The question addressed here is at which strain along [11-20] under uniaxial stress the volume per atom of Ta5NbN6 (P-6) comes to 11.392 Å³, allowing a deviation of 0.010 Å³. Calculations with PET-OMAD-S, run in UPET, are used to answer it. Calculations in this data set can be run only at -2.4, -1.2, 0, +1.2 and +2.4 %, and no intermediate settings are available.

The search begins at 0 %, where the result is 11.259 Å³.

The result up to here was too low. Given that stretching a crystal usually gives it more volume, the appropriate next setting was +2.4 %, and it gave 11.389 Å³.

That result lies close enough to the target of 11.392 Å³, and no further runs were needed.